Which of 11 crystals of space group Imm2 had a volume per atom of 13.79 Å³, within 0.50 Å³? To find out, we calculated the volume per atom of one candidate at a time, using rVV10 in the unnamed code.

The mean atomic mass of each candidate was known beforehand and is listed below.

| candidate | mean atomic mass (u) |
|---|---|
| AlB3N4 | 14 |
| AgNO2 | 38 |
| TaMo3S8 | 60 |
| Nb3MoS8 | 53 |
| B2PN | 17 |
| AlGa2B2N5 | 26 |
| W3MoSe8 | 107 |
| Mo3SnTe6Se2 | 111 |
| WMo3Se8 | 92 |
| W2TeSe3 | 122 |
| WMo3S8 | 61 |

Among crystals of space group Imm2, a higher mean atomic mass had mostly gone together with a larger volume per atom in earlier results. This pattern helped us decide which candidate to try.

We began with WMo3Se8 and obtained a volume per atom of 21.35 Å³. Too high. We moved to a crystal with a lower mean atomic mass and chose AgNO2, at 38 u. Its result was 13.64 Å³. The value lay within the tolerance, so this crystal was the one, and the search was complete after two runs.